Task: find the pressure at which the lattice parameter c of YNi2B2C (I4/mmm) reaches 10.1053 Å, within 0.0200 Å. Each trial is a SevenNet-0 calculation in SevenNet. You may choose from 0, 5, 10 and 15 GPa, and no other settings are possible.

The first run, at 0 GPa, gives 10.3565 Å. So far the result is too high, and it is known that pressure usually shortens the lattice parameters. The search therefore continues with 10 GPa and obtains 10.1672 Å. The last two runs, joined by a straight line, point to about 13.3 GPa. At 15 GPa, the nearest setting available, the result is 10.0497 Å. The search ends without a match. The settings 10 GPa and 15 GPa are next to each other among those available, and 10.1053 Å falls between their results, but neither result is within the tolerance. The nearest is 15 GPa at 10.0497 Å, and a linear interpolation puts the target at roughly 12.6 GPa.